## Search among crystals that contain tin for a wanted minimum direct gap

Using the unnamed code with r2SCAN+rVV10, the minimum direct gap was computed candidate by candidate to find which of 12 crystals that contain tin comes to 3.58 eV within 0.10 eV. Structural relaxation had been carried out separately with PBE, prior to the calculations reported here. For each candidate, the known mean atomic mass is given in the following table.

| candidate | structure | mean atomic mass (u) |
|---|---|---|
| SiSn3O8 | Pmmm | 42.68 |
| Ba2TiSnO6 | P4/mmm | 53.72 |
| Ca2TiSnO6 | P4/mmm | 34.27 |
| MgSnBi2O6 | Cm | 65.70 |
| Sn4PbTe4Se | I4mm | 127.14 |
| SrAg4SnO4 | C2 | 70.18 |
| SnPb4Te2Se3 | R3m | 143.96 |
| TiSnPb2O6 | P4/mmm | 67.70 |
| TiSnPb2O6 | Pmm2 | 67.70 |
| SnPbTe2 | C2/m | 145.28 |
| ZnSnBi2O6 | Cm | 69.80 |
| SrCaSn2O6 | Pmm2 | 46.11 |

In earlier results for crystals that contain tin, a higher mean atomic mass usually came with a smaller minimum direct gap. Candidates were selected with this in mind.

The first candidate is ZnSnBi2O6, with a calculated minimum direct gap of 3.42 eV.

Below target. Next is MgSnBi2O6, chosen for its lower mean atomic mass (65.70 u), with the result 3.53 eV.

The search thus ends with this crystal, which meets the target within the tolerance.